Here is how I found the biaxial strain in its plane at which HfTaTe2S2 (single layer) has a mean nearest-neighbour distance of 2.594 Å, to within 0.001 Å. All runs were done with r2SCAN+rVV10 in VASP. Runs are possible only at -0.5, 0, +0.5 and +1 %, so that is the set of settings to choose from.

The first setting was 0 %, with a result of 2.597 Å. Since the value was too high and stretching a crystal usually moves its atoms apart, the sensible next step was -0.5 %. It gave 2.594 Å. This run, at -0.5 %, gave 2.594 Å, which is close enough to 2.594 Å, and so two runs were enough.